This section determines, by PBEsol calculations in the unnamed code, the biaxial strain in the (11-20) plane for which the density of CaFeSO (P6_3mc) is 3.69 g/cm³, within 0.01 g/cm³. Calculations can be carried out only at the following settings: -1, 0, +1 and +2 %.

The first run, at +2 %, gives 3.59 g/cm³. At this stage the result was too low. It is known that stretching a crystal usually lowers its density. Accordingly, the search moved to 0 %, where the calculated value was 3.65 g/cm³.

A straight line through the last two runs reaches the target at about -1.3 %. The nearest available setting, -1 %, gives 3.69 g/cm³. As this is within the tolerance of the target value, no further runs were made. The search required three runs.